## The biaxial strain in the (100) plane at which Si3Ge3N8 (Pm) reaches a target minimum direct gap

We look for the biaxial strain in the (100) plane that brings the minimum direct gap of Si3Ge3N8 (Pm) to 2.80 eV within 0.02 eV, using PBE in VASP. Runs are possible at 0, +1, +2 and +3 %, and at no other setting.

At 0 %, the first calculation yields 3.01 eV.

The run at the extreme setting returns a value above the target. This leaves settings on one side only, and the next candidate there is +2 %. It yields 2.81 eV.

That is close enough to the target 2.80 eV, and the search ends. It takes two runs in total.